The aim was a density of states near the Fermi level of 0.531 states/eV per atom for HfTi2WSi4 (Pm), within 0.007 states/eV per atom, by varying the biaxial strain in the (001) plane. Calculations used PBEsol in VASP 6.6.1. Only -3, -1.5, 0, +1.5 and +3 % are available as settings for the runs.

At +1.5 %, the result is 0.574 states/eV per atom. Too high. The next run, at 0 %, shows which way to go: it gives 0.528 states/eV per atom. This is within the tolerance, and the search ends. Interpolated between runs, 0.531 states/eV per atom is reached at about +0.10 %.